The question here concerns ZrTi2WC4 (R-3m): what biaxial strain in the (0001) plane brings its mean nearest-neighbour distance to 2.165 Å, give or take 0.004 Å? Calculations with r2SCAN, carried out in VASP 6.6.1, provide the answer. The settings available for the runs are limited to -3, -1.5, 0, +1.5 and +3 %.

Starting at 0 %, we obtain 2.198 Å. The result up to this point is too high. It is known that stretching a crystal usually moves its atoms apart, so the setting has to be shifted accordingly, and with -3 % the calculation gives 2.163 Å. This meets the target of 2.165 Å within the tolerance, and so the search is finished.